Which share of P replaced by N gives GaP (zinc blende) the density I wanted

At what share of P replaced by N does GaP (zinc blende) reach a density of 5.5 g/cm³, within 0.1 g/cm³? I worked it out with PET-MAD-S 1.6 calculations in UPET 0.3.1. I can only run the calculations at 0, 25, 50, 75 and 100 %, so the answer has to come from one of those settings.

At 100 % the first calculation gives 6.1 g/cm³. With the first run placed at one end of the range of settings and its result too high, all remaining candidates lie on a single side. Among them, 50 % comes next, and it gives 5.0 g/cm³. From a linear estimate on the last two runs, the target should be at about 73 %. I went with 75 %, the nearest option, and it gives 5.5 g/cm³. Since this is within the tolerance, I ended the search here.